We search 10 crystals that contain germanium for a minimum optical phonon frequency of 50.1 cm⁻¹, allowing a deviation of 3.0 cm⁻¹. The calculations, one candidate at a time, use PET-OMat-S in UPET 0.3.1. The table below lists the bulk modulus of every candidate, taken from earlier calculations.

```
candidate    structure  bulk modulus (GPa)
TaNb2Ge6          C222               145.7
CoNi2Si2Ge          Pm               167.3
Ca2AuGe           Amm2                44.0
PdPt3Si2Ge2         Pm               149.1
Ni3PtGe4            Pm               131.6
MnCo2Ge        Heusler               200.5
Al3Co4Ge          Pmmm               170.2
HfTa2Si4Ge2       C222               159.6
NiPdGe2         Pmn2_1               122.0
SrMgGe           P-6m2                31.8
```

Earlier results for crystals that contain germanium show that those with a higher bulk modulus mostly have a higher minimum optical phonon frequency, and we use this to guide the choice of candidates. As a first candidate we take MnCo2Ge, which gives 213.8 cm⁻¹. Too high. A crystal with a lower bulk modulus should bring us closer, so we try SrMgGe with 31.8 GPa, which gives 51.3 cm⁻¹. With this result the search is over, because this crystal is the one being sought.